Screening crystals that contain nitrogen for a given longitudinal speed of sound

This section searches 11 crystals that contain nitrogen for a longitudinal speed of sound of 5.481 km/s, with a tolerance of 0.200 km/s. The longitudinal speed of sound of each candidate is computed in turn with UPET 0.3.1 at the PET-OMat-S level. For each candidate, the volume per atom is already known from earlier calculations and is shown in the table.

| candidate | structure | volume per atom (Å³) |
|---|---|---|
| In4Sb2PN | Pmm2 | 27.769 |
| Hf7CN6 | R-3m | 11.790 |
| TaNbN | P3m1 | 13.729 |
| Y2Sc2AlInN6 | Cm | 12.454 |
| Ti4WCN4 | P3m1 | 10.086 |
| Hf3VN4 | Pm-3m | 11.175 |
| GaInSbN | P4/mmm | 19.038 |
| HfW2MoN4 | Pm | 10.647 |
| VMoN2 | P312 | 9.422 |
| Zr7HfC3N5 | Cm | 12.421 |
| WN2 | P-6m2 | 9.715 |

For crystals that contain nitrogen, earlier results indicate that the longitudinal speed of sound is mostly lower when the volume per atom is larger. This rule guided the next choice.

1. The first candidate is Hf7CN6, with a longitudinal speed of sound of 5.719 km/s.
2. The result is too high, so a crystal with a larger volume per atom is chosen next: Y2Sc2AlInN6, with 12.454 Å³. It gives 7.259 km/s.
3. For Y2Sc2AlInN6, the result moved away from the target despite the rule of thumb. This indicates that volume per atom alone is not decisive. Because the result is too high, GaInSbN is calculated next, as its volume per atom of 19.038 Å³ is larger. It gives 4.077 km/s.
4. Because the result is too low, TaNbN is calculated next, as its volume per atom of 13.729 Å³ is smaller. It gives 5.490 km/s.

The result matches the target of 5.481 km/s, so this is the crystal sought. The search took four runs.